Finding the biaxial strain in the (001) plane that gives LaCuSO (P4/nmm) a chosen strain normal to the plane

This section determines the biaxial strain in the (001) plane that brings the strain normal to the plane of LaCuSO (P4/nmm) to -2.2 % within 0.2 %. The calculations use PBEsol in CP2K 2026.2. We can run the calculation only at -2, -1, +1 and +2 %.

The search opens with a run at +1 %. It yields -1.1 %. So far the value is too high. Given that a crystal that is stretched in a plane usually gets thinner across it, the search turns to +2 %, where the calculation yields -2.3 %. This meets the target -2.2 % within the tolerance and ends the search after two runs. An interpolation between the runs puts the exact value of -2.2 % near +1.92 %.